Which of 11 crystals that contain hafnium has a maximum zone-centre phonon frequency without LO shift of 342.3 cm⁻¹, within 20.0 cm⁻¹? The maximum zone-centre phonon frequency without LO shift is calculated for one candidate at a time with PET-OMAD-S in UPET. From earlier calculations, the mean nearest-neighbour distance values are as follows.

```json
[
  {"candidate": "Hf3Si5Ge4C4", "structure": "Pm", "mean nearest-neighbour distance (Å)": 2.105},
  {"candidate": "HfVCN", "structure": "R3m", "mean nearest-neighbour distance (Å)": 2.135},
  {"candidate": "Zr2HfMoSi4", "structure": "Pmmm", "mean nearest-neighbour distance (Å)": 2.634},
  {"candidate": "HfInAu", "structure": "half-Heusler", "mean nearest-neighbour distance (Å)": 2.766},
  {"candidate": "ZrHf5N6", "structure": "C2/m", "mean nearest-neighbour distance (Å)": 2.233},
  {"candidate": "Hf4C3O", "structure": "Cmmm", "mean nearest-neighbour distance (Å)": 2.266},
  {"candidate": "HfPdGe", "structure": "P4/nmm", "mean nearest-neighbour distance (Å)": 2.608},
  {"candidate": "HfWN2", "structure": "C2/m", "mean nearest-neighbour distance (Å)": 2.199},
  {"candidate": "Zr3Hf3RuN7", "structure": "I4mm", "mean nearest-neighbour distance (Å)": 2.189},
  {"candidate": "Zr4HfCN4", "structure": "Imm2", "mean nearest-neighbour distance (Å)": 2.260},
  {"candidate": "HfTa3Si4", "structure": "Pmmn", "mean nearest-neighbour distance (Å)": 2.594}
]
```

In earlier results for crystals that contain hafnium, the maximum zone-centre phonon frequency without LO shift is mostly lower when the mean nearest-neighbour distance is larger. This is used to choose the next candidate.

1. Run 1 is HfPdGe. Its maximum zone-centre phonon frequency without LO shift is 231.0 cm⁻¹.
2. Too low. The next choice is Hf4C3O, whose mean nearest-neighbour distance is smaller at 2.266 Å. It yields 666.0 cm⁻¹.
3. From the last two points, a linear estimate points to a mean nearest-neighbour distance of roughly 2.520 Å. HfTa3Si4, with 2.594 Å, is the nearest candidate left. Its result is 385.1 cm⁻¹.

The search ended without a match. The wanted crystal should have a mean nearest-neighbour distance between 2.594 Å and 2.608 Å. None of the untried candidates lies in this interval. Closest: HfTa3Si4, with 385.1 cm⁻¹.